**Searching among films with (100) faces for a crystal with a chosen ionisation energy**

Among 11 films with (100) faces, one with an ionisation energy of 6.223 eV within 0.070 eV is sought. The calculations use r2SCAN in the unnamed plane-wave code, one candidate at a time. Before these calculations, all structures were relaxed with PBE.

From earlier calculations, band gap is already known for each candidate:

```
candidate       crystal structure   film  band gap (eV)
Si2GeC(100)                Pmn2_1  6.7 Å          0.752
BiSbSe3(100)                 Pnma  5.8 Å          1.180
In3Cu5O4(100)                  P2  4.5 Å          0.523
GaIn2As2N(100)               Imm2  3.9 Å          1.795
TiNbO4(100)               P-42_1m  9.5 Å          0.260
Li3PSe2S2(100)            P-42_1m  9.2 Å          2.369
HfWO4(100)                 Pmn2_1  6.1 Å          0.353
SnO2(100)                P4_2/nmc  7.2 Å          0.764
SiGe2Pb(100)               Pmn2_1  8.4 Å          0.283
Sr2ZrHfO6(100)               I4/m  5.8 Å          4.148
SrTiO3(100)                I4/mcm  5.6 Å          3.469
```

Guiding the choice is a rule from earlier results for films with (100) faces: a larger band gap mostly comes with a higher ionisation energy.

The search begins with SiGe2Pb(100), which gives 4.761 eV.

Since the result is too low, Li3PSe2S2(100) is chosen next for its larger band gap of 2.369 eV, and it gives 6.226 eV.

This crystal is the one that was looked for, and the search ends here.